## Search among oxygen-doped crystals that contain nitrogen for a target change in volume per atom

We require a crystal, from 9 oxygen-doped crystals that contain nitrogen, whose change in volume per atom is 0.287 % (tolerance 0.030 %). Each candidate is calculated in turn with VASP 6.6.1 at the r2SCAN level.

The table below lists the distance to the site's neighbours of every candidate, as obtained in earlier calculations.

```
candidate   crystal structure                     defect  mean distance to neighbours (Å)
Al3Ga2InN6                 Cm  O-doped, cell of 36 atoms                             2.05
TaMoN                  P4/nmm  O-doped, cell of 24 atoms                             2.27
Hf3CN2                   C2/c  O-doped, cell of 36 atoms                             2.35
AlGa5P3N3                P3m1  O-doped, cell of 48 atoms                             2.15
Ge5SnN8                  R-3m  O-doped, cell of 28 atoms                             2.12
Hf2CN                  P4/mmm  O-doped, cell of 32 atoms                             2.36
GaIn3N4                  P3m1  O-doped, cell of 32 atoms                             2.20
ScTaN2               P6_3/mmc  O-doped, cell of 32 atoms                             2.25
TaN                 NiAs type  O-doped, cell of 36 atoms                             2.25
```

In oxygen-doped crystals that contain nitrogen, earlier calculations show the change in volume per atom tending to be smaller when the distance to the site's neighbours is larger. Candidates are chosen with this in mind.

We began with O-doped GaIn3N4, which gives 0.744 %.

Being too high, this points towards a larger distance to the site's neighbours. The candidate O-doped TaMoN, with a distance to the site's neighbours of 2.27 Å, gives 0.301 %.

That identifies the crystal sought. The search is complete after two runs.